Control of the volume per atom of ScTaO4 (P-4m2) by way of the pressure

This search looks for the pressure at which the volume per atom of ScTaO4 (P-4m2) equals 10.086 Å³, with a tolerance of 0.020 Å³. The calculations are done with PBEsol in Quantum ESPRESSO. Results can be obtained at 0, 3, 6 and 9 GPa, but not at intermediate settings.

At 0 GPa, the starting point, the result is 10.380 Å³. The current result is too high, and pressure lowers the volume per atom. This points to 3 GPa as the next setting. The run there gives 10.226 Å³. By a linear estimate from the two most recent runs, the target lies at about 5.7 GPa. At 6 GPa, the nearest available setting, the result is 10.085 Å³. The target was 10.086 Å³. This result is within the tolerance, so no further run is needed.